For FeNi (R-3m), the strain along [0001] under uniaxial stress is sought at which its uniaxial stress comes to 1.616 GPa, within 0.400 GPa, by means of PBEsol calculations performed with VASP 6.6.1. Calculations are available only at -1, -0.5, +0.5 and +1 %, so the answer can be given only in terms of these settings.

The first setting tried is +1 %, which gives 3.672 GPa. It is established that more stretching needs more tensile stress. As the value found up to this point is too high, the search continued at −0.5 %, where the calculation gave −1.895 GPa.

From a straight line through the last two results, the target should be reached at about +0.45 %, and the run at the nearest available setting, +0.5 %, yields 1.855 GPa. Since this agrees with the target of 1.616 GPa within the tolerance, no further runs are needed.